### Selecting a crystal with a target minimum direct gap from crystals that contain selenium

To identify a crystal with a minimum direct gap of 2.926 eV (tolerance 0.100 eV) among 13 crystals that contain selenium, revTPSS calculations were run in VASP for one candidate at a time.

The mean atomic mass was already known for every candidate and is listed below.

```
candidate           mean atomic mass (u)
MgSe (wurtzite)                    51.64
Pb4Se3S (P4/mmm)                  137.22
MgCdSe2 (P3m1)                     73.66
K2CdSe2O6 (R-3m)                   40.41
SrTiSeO2 (Pmm2)                    49.29
CdSe (zinc blende)                 95.69
Na2CdSe2O6 (R-3m)                  37.48
Cd3TeSeS (Imm2)                    95.98
Zn3TeSeS (Imm2)                    72.46
CdPb4Te4Se (R3m)                  153.06
MgSe (NiAs type)                   51.64
VTl3Se4 (I-43m)                   122.50
BeSe (zinc blende)                 43.99
```

Earlier results for crystals that contain selenium showed that those with a higher mean atomic mass mostly had a smaller minimum direct gap. This guided the choice of candidates.

The first candidate was Cd3TeSeS, for which the minimum direct gap came out as 0.682 eV. The value was below the target. A crystal with a lower mean atomic mass, Na2CdSe2O6 at 37.48 u, was calculated next and yielded 4.075 eV. The next candidate, Zn3TeSeS, was chosen for its higher mean atomic mass of 72.46 u, because the previous value was too high. It gave 1.341 eV. As the last result was too low, the search moved to a lower mean atomic mass and took K2CdSe2O6 (40.41 u), giving 4.217 eV. The value was above the target. A crystal with a higher mean atomic mass, MgSe (wurtzite) at 51.64 u, was calculated next and yielded 2.895 eV. This crystal met the requirement, and the search ended after five runs.